Finding the biaxial strain in the (0001) plane that gives InN (wurtzite) the required volume per atom

We want the biaxial strain in the (0001) plane at which InN (wurtzite) has a volume per atom of 14.882 Å³, to within 0.060 Å³. The runs below use PBEsol in VASP. Keep in mind that the calculations are available at -3, -1.5, 0, +1.5 and +3 % and at no other settings.

A first calculation at 0 % returns 15.498 Å³. The current value is too high, and stretching a crystal usually gives it more volume. This points to −1.5 % as the next setting. The run gives 15.214 Å³. From a linear estimate through the last two points, the target should be reached at roughly −3.3 %. Running at the nearest setting, −3 %, gives 14.923 Å³. That meets the target within the tolerance, which ends the search after three runs.